Selecting one of the crystals that contain hafnium by longitudinal speed of sound

The aim was to find, among 12 crystals that contain hafnium, one whose longitudinal speed of sound is 7.763 km/s to within 0.100 km/s. I used r2SCAN+rVV10 in the unnamed code and calculated one candidate at a time. I start from the mean nearest-neighbour distances obtained in earlier calculations, which the table below gives for each candidate.

```
candidate           mean nearest-neighbour distance (Å)
HfAl2PbO6 (P4/mmm)                               1.9773
HfTiPb2O6 (P4mm)                                 2.0409
Lu2Hf2O7 (Fd-3m)                                 2.1061
CaHfAl2O6 (P4/mmm)                               1.9581
SrHfAl2O6 (P4/mmm)                               1.9700
Sr2HfGeO6 (Fm-3m)                                2.0840
Sr2HfPbO6 (Fm-3m)                                2.2286
HfGeSn2O8 (Pm)                                   1.9743
HfIr3 (Cu3Au type)                               2.7787
MgHfAl2O6 (P4/mmm)                               1.9437
HfN (rock salt)                                  2.2574
HfAl2SnO6 (P4/mmm)                               1.9732
```

I relied on a trend seen in earlier results for crystals that contain hafnium: where the mean nearest-neighbour distance is larger, the longitudinal speed of sound mostly falls.

My first calculation was for HfN. The result is 6.105 km/s.

That is too low, so I turned next to a crystal with a smaller mean nearest-neighbour distance: MgHfAl2O6, whose mean nearest-neighbour distance is 1.9437 Å. It gives 8.029 km/s.

The linear estimate from the last two results is a mean nearest-neighbour distance of about 1.9871 Å. Among the remaining crystals, HfAl2PbO6 with 1.9773 Å is nearest, and its result is 6.758 km/s.

Since the result is too low, the next candidate has a smaller mean nearest-neighbour distance. I chose CaHfAl2O6 (1.9581 Å), which gives 8.185 km/s.

Since the result is too high, the next candidate has a larger mean nearest-neighbour distance. I chose HfGeSn2O8 (1.9743 Å), which gives 6.080 km/s.

The result lies below the target, so the next candidate was SrHfAl2O6, with a smaller mean nearest-neighbour distance of 1.9700 Å. Its result is 7.769 km/s.

I therefore take this crystal as the answer to the search, after six runs in total.